Which of these 13 point defects in crystals that contain carbon has a defect formation energy of 0.94 eV, within 0.20 eV? To find out, we calculate the defect formation energy candidate by candidate, with PBEsol in VASP.

Earlier calculations provide the outward shift of the neighbours of every candidate, which we collect here.

```
candidate	crystal structure	defect	mean outward shift of neighbours (Å)
Nb3MoCN2	I4mm	Nb vacancy (5-fold site), cell of 34 atoms	-0.001
Si3Ge2C5	R3m	Si vacancy (site 1 of 3), cell of 39 atoms	0.177
Si7Sn2C	Cm	C-on-Sn antisite (site 1 of 2), cell of 30 atoms	-0.533
HfTaNbC3	Imm2	C vacancy (site 3 of 3), cell of 29 atoms	0.092
Si6GeC5	Cm	Si-on-C antisite (site 4 of 5), cell of 24 atoms	0.240
Zr2CO	R-3m	C vacancy, cell of 27 atoms	0.057
MgAl2C2	P-3m1	Al vacancy, cell of 29 atoms	0.130
HfTiCN	P4/mmm	Hf vacancy, −1% biaxial strain in the (001) plane, cell of 31 atoms	0.047
Si2GeSnC2	Cm	Ge vacancy, cell of 35 atoms	-0.243
Ti4CN3	R-3m	Ti vacancy (next to 3 C and 3 N), cell of 31 atoms	0.059
Ta2Nb4C3	C2/m	Ta-on-Nb antisite (site 1 of 2), cell of 27 atoms	-0.006
Si5SnC6	P3m1	Sn vacancy, cell of 47 atoms	-0.062
WC	WC type	W vacancy, cell of 35 atoms	0.096
```

The choice is guided by what earlier results show for point defects in crystals that contain carbon. Within this group, a larger outward shift of the neighbours mostly comes with a higher defect formation energy. We begin with the Si vacancy in Si3Ge2C5, which gives 5.95 eV. That lies above the target, so we look for a smaller outward shift of the neighbours. The choice is the Ge vacancy in Si2GeSnC2, whose outward shift of the neighbours is -0.243 Å, and the result is 0.87 eV. With this, the target of 0.94 eV is met, and the search among the crystals ends.